## Reaching a target minimum direct gap in Sc2AlBiO6 (R3) by varying the strain along [0001] under uniaxial stress

The question: at which strain along [0001] under uniaxial stress does the minimum direct gap of Sc2AlBiO6 (R3) reach 2.66 eV, within 0.01 eV? Calculations with PBEsol in Quantum ESPRESSO 7.5 answer it. Runs are available only at -2, -1, 0, +1 and +2 %.

The first run, at 0 %, gives 2.56 eV. This value is too low. One run does not show which way to go. So a second run is made at -1 %, and it gives 2.51 eV. Draw a straight line through the last two results. It meets the target near +2.0 %. We run the nearest setting, +2 %, and get 2.66 eV. This falls within the tolerance. No further runs are needed.